Crystals that contain cadmium selected by maximum zone-centre phonon frequency without LO shift

This section identifies which of 11 crystals that contain cadmium has a maximum zone-centre phonon frequency without LO shift of 276 cm⁻¹, within 20 cm⁻¹. The maximum zone-centre phonon frequency without LO shift is calculated for one candidate at a time with SevenNet-0 in SevenNet 0.13.0. From earlier calculations, the candidates have the following values of bulk modulus.

<table>
<tr><th>candidate</th><th>structure</th><th>bulk modulus (GPa)</th></tr>
<tr><td>Mg3Zn2CdTe6</td><td>Pm</td><td>36.2</td></tr>
<tr><td>MgZnCd2Se4</td><td>R3m</td><td>47.0</td></tr>
<tr><td>CdSn2Pb3Te6</td><td>Cmmm</td><td>36.9</td></tr>
<tr><td>CdO</td><td>wurtzite</td><td>87.4</td></tr>
<tr><td>Mg3CdCu4O8</td><td>Amm2</td><td>91.8</td></tr>
<tr><td>MgZn2CdO4</td><td>R3m</td><td>113.2</td></tr>
<tr><td>Zn2Ga2CdO6</td><td>R3m</td><td>143.7</td></tr>
<tr><td>HfCdSi2O7</td><td>C2</td><td>147.3</td></tr>
<tr><td>CaZn6CdS8</td><td>P-42m</td><td>62.8</td></tr>
<tr><td>MgCd2CoO4</td><td>P3m1</td><td>96.7</td></tr>
<tr><td>CdFeCo2</td><td>Heusler</td><td>174.0</td></tr>
</table>

The choice of candidates rests on a trend seen in earlier results for crystals that contain cadmium, where a higher bulk modulus mostly comes with a higher maximum zone-centre phonon frequency without LO shift.

1. The initial calculation, for Zn2Ga2CdO6, yields 618 cm⁻¹.
2. A result above the target calls for a crystal with a lower bulk modulus. The next candidate, CdO (87.4 GPa), gives 419 cm⁻¹.
3. Joining the two latest results by a straight line gives a bulk modulus of roughly 46.9 GPa for the target. Among those left, MgZnCd2Se4 (47.0 GPa) is nearest, and its result is 271 cm⁻¹.

This crystal is therefore the one sought, and the search ends.